Which of the crystals that contain indium meets a target effective electron mass

Which of 11 crystals that contain indium has an effective electron mass of 0.167 mₑ, within 0.020 mₑ? The effective electron mass is calculated with PBE in GPAW, one candidate at a time. The crystal structures were relaxed beforehand with PBE+D3(BJ).

Earlier calculations provide these band gaps for the candidates:

| candidate | structure | band gap (eV) |
|---|---|---|
| AlInAg2Cl8 | P-1 | 1.883 |
| GaInSeS | R3m | 0.775 |
| InAgCl4 | C2/m | 1.775 |
| Ga2InSe2S | Cm | 0.792 |
| ScInO3 | P3m1 | 1.186 |
| Ga3InSe3S | P3m1 | 0.556 |
| GaInSe2 | R3m | 0.343 |
| GaIn3Se3S | P3m1 | 0.403 |
| Ga3InSe2S2 | Pm | 0.972 |
| In4Se3S | P3m1 | 0.447 |
| GaInS2 | P-3m1 | 1.003 |

Within crystals that contain indium, earlier results indicate that the effective electron mass is mostly larger where the band gap is larger. This guides which candidate comes next.

1. Candidate one is In4Se3S, at 0.087 mₑ.
2. Since the result lies below the target, GaInSeS comes next, with a larger band gap of 0.775 eV. Its value is 0.122 mₑ.
3. The last two results, joined by a straight line, place the target at a band gap of about 1.197 eV. ScInO3, at 1.186 eV, is nearest and gives 0.292 mₑ.
4. By a linear estimate from the last two results, the target lies near a band gap of 0.884 eV. The closest candidate left is Ga3InSe2S2 (0.972 eV), which yields 0.142 mₑ.
5. A linear estimate gives a band gap of about 1.008 eV for the target. Among those left, GaInS2 with 1.003 eV is closest, and its value is 0.167 mₑ.

This crystal is the one sought, and the search ends.